# Finding the biaxial strain in the (001) plane that gives Ba2ZrTiO6 (P4mm) a chosen in-plane stress

For Ba2ZrTiO6 (P4mm), I searched for the biaxial strain in the (001) plane that gives an in-plane stress of -10.6 GPa within 0.9 GPa, using calculations with PET-MAD-S 1.6 in UPET. Only -3, -1.5, +1.5 and +3 % could be used as settings in my runs.

My first run, at -1.5 %, gave -5.0 GPa.

The value so far was too high. Since more stretching needs more tensile stress, I moved to -3 %, which gave -10.2 GPa. Because this result is within the tolerance of the target, I did not need any further runs.